Setting the band gap of W2Mo2SeS7 (Pm) through the biaxial strain in the (001) plane

This workflow searches for the biaxial strain in the (001) plane that brings the band gap of W2Mo2SeS7 (Pm) to 1.065 eV (tolerance 0.007 eV). Each run is an r2SCAN+D3(BJ) calculation in GPAW. Runs are possible at -2.4, -1.6, -0.8 and 0 % and at no other setting.

At 0 %, the initial run yields 0.958 eV. With the first run at the limit of the range giving too low a value, the remaining settings all lie on one side of it. Of these, -0.8 % is taken next. The result is 1.030 eV. The change was in the right direction but too small, so we go further, to -2.4 %, which yields 1.106 eV. A straight line through the last two runs reaches the target at about -1.54 %. The nearest available setting is -1.6 %, which gives 1.067 eV. The result is close enough to 1.065 eV, and the search stops here after four runs.